**Searching crystals of 5 elements for a target band gap**

To identify which of 9 crystals of 5 elements has a band gap of 3.130 eV within 0.080 eV, we calculate the candidates one at a time with AK13 in VASP. The calculations start from structures relaxed with r2SCAN.

The table below lists the mean atomic mass of each candidate, which is known beforehand.

| candidate | structure | mean atomic mass (u) |
|---|---|---|
| CdCu2SiTe3Se | Cm | 91.17 |
| CdCu2SiSeS3 | Cm | 55.34 |
| MgZnSiGeP4 | I-4 | 39.29 |
| NaCdAgSiS4 | I-4 | 49.95 |
| CdCuAgSiS4 | I-4 | 55.02 |
| LiCdAgSiS4 | I-4 | 47.94 |
| Zn2Cu4GeSnSe8 | Amm2 | 75.50 |
| CdAgAuSiS4 | I-4 | 71.70 |
| SrAlGaGe2O8 | P3 | 35.20 |

For crystals of 5 elements, earlier results link a higher mean atomic mass to a smaller band gap in most cases, which directs the search. Starting with Zn2Cu4GeSnSe8, we find a band gap of 0.276 eV. Since the result is too low, the next candidate has a lower mean atomic mass. For SrAlGaGe2O8 (35.20 u), we obtain 5.253 eV. The last two results place the target at a mean atomic mass of about 52.39 u on a straight line. Nearest among the remaining crystals is NaCdAgSiS4 (49.95 u), which gave 3.018 eV. The straight line through the last two results meets the target at a mean atomic mass of about 49.21 u, so LiCdAgSiS4, with 47.94 u, comes next. It gives 3.087 eV. With this result, the search finds the crystal that matches the target of 3.130 eV.